This search looks for the strain along [001] under uniaxial stress that gives BaTe (rock salt) an isotopically pure lattice thermal conductivity at 300 K of 7.74 W/(m K), within 0.05 W/(m K). Each run is a calculation with PET-MAD-S 1.6 in UPET 0.3.1. Runs were possible at a fixed set of values, namely -0.75, 0, +0.75 and +1.5 %.

At 0 %, the first calculation yields 8.26 W/(m K). That is too high. A single run does not show which way to go, so a second run follows at +1.5 %. It gives 7.28 W/(m K).

Following a straight line through the last two points leads to about +0.80 %. The nearest setting on offer is +0.75 %, and it yields 7.73 W/(m K). That is within the tolerance, so the search ends here.